Finding the pressure that gives TiAg (P4/nmm) a chosen lattice parameter c

For TiAg (P4/nmm), the question is which pressure gives a lattice parameter c of 7.9900 Å within 0.0060 Å. It is answered with PBEsol calculations, run in VASP. For this question the available settings are 0, 1.5, 3 and 6 GPa. No other values can be computed.

The result of the first run, at 0 GPa, is 8.0396 Å. It is known that pressure usually shortens the lattice parameters. As the value obtained so far is too high, the search moves to 3 GPa, and the result there is 7.9800 Å. Since the results at 0 GPa and 3 GPa are on opposite sides of the target, a run at 1.5 GPa, which lies in between, follows. It gives 8.0085 Å. No setting reaches the target of 7.9900 Å. The neighbouring settings 1.5 GPa and 3 GPa give results on either side of it, but neither lies within the tolerance. The closer of the two is 3 GPa, with 7.9800 Å. A straight line between the two results crosses the target at about 2.5 GPa.